The task was to find the thickness of a film with (110) faces at which the density of states near the Fermi level of MnNi (CsCl type) reached 0.81 states/eV per atom, within 0.01 states/eV per atom. This was answered with calculations using PBEsol in GPAW 26.7.0. The available settings were 6.1, 8.1, 10.1 and 12.2 Å, and no runs were made at other values.

The first run, at 10.1 Å, gave 0.67 states/eV per atom. Because the value was too low and one run could not tell the direction, the next run was placed at 8.1 Å. It gave 0.68 states/eV per atom. Going further in the same direction, we ran the calculation at 6.1 Å and obtained 0.82 states/eV per atom. This met the requirement, and no further runs were made.